Which biaxial strain in the (001) plane brings the minimum direct gap of Lu4NbAlO10 (Cc) to 4.98 eV, within 0.01 eV, was established by successive HSE03 calculations with the unnamed code. Before the calculations, the structures were relaxed with PBE. Calculations are available only at 0, +1.5, +3 and +4.5 %, so the search is confined to these settings.

The first calculation, at 0 %, gives 4.85 eV. With the first run placed at one end of the range of settings and its result too low, the remaining candidates all lay on one side, and the following run, at +3 %, gave 4.92 eV. From the last two runs, a linear estimate puts the target at roughly +5.6 %. The closest setting that can be used is +4.5 %, where the value is 4.99 eV. That result falls within the tolerance, which brought the search to an end.